At which biaxial strain in the (0001) plane does the mean nearest-neighbour distance of BaZrB2O6 (R-3) reach 1.5987 Å, within 0.0010 Å? Calculations with PBEsol in GPAW answer this. Only a discrete set of settings can be examined here, namely -2, -1, 0, +1 and +2 %.

Starting at 0 %, we find 1.5868 Å.

The value so far is too low. Since stretching a crystal usually moves its atoms apart, the next setting lies on the side that corrects this, and it is +1 %. It gives 1.5923 Å.

The last two runs, joined by a straight line, point to roughly +2.2 %. At +2 %, the nearest available setting, the result is 1.5984 Å.

This lies within the tolerance of the target, so the search ends after three runs.